## A search among crystals that contain zinc for a given band gap

We searched among 11 crystals that contain zinc for one with a band gap of 1.214 eV, within 0.100 eV, calculating the band gap with PBE in GPAW for one candidate at a time. All calculations were performed on structures that had previously been relaxed with PBEsol. The known values of the mean atomic mass for the candidates are collected in the following table.

| candidate | structure | mean atomic mass (u) |
|---|---|---|
| Li2TiZnH8 | P-1 | 11.27 |
| LiZnN | half-Heusler | 28.78 |
| Ca2ZnF6 | Immm | 28.84 |
| ZnPbS2 | Cm | 84.17 |
| Zn3Au3As2 | Pmm2 | 117.11 |
| MgZn2O3 | P31m | 33.84 |
| ZnHg3 | I4/mmm | 166.79 |
| MgZn4O5 | Cm | 36.58 |
| MgZnNF | P3m1 | 30.67 |
| TiZn2 | P6_3/mmc | 59.54 |
| Sc4ZnCdO8 | R3m | 34.69 |

For crystals that contain zinc, a higher mean atomic mass has mostly been found alongside a smaller band gap in earlier results, which informed the order in which candidates were examined.

The first candidate, TiZn2, gives a band gap of 0.000 eV.

This is below the target, so we turned to a crystal with a lower mean atomic mass, namely LiZnN (28.78 u), which gives 0.700 eV.

The value falls short of the target, and we therefore selected Li2TiZnH8, whose mean atomic mass of 11.27 u is lower. Its calculation gives 1.281 eV.

This candidate is accordingly the crystal in question, which brought the search to an end.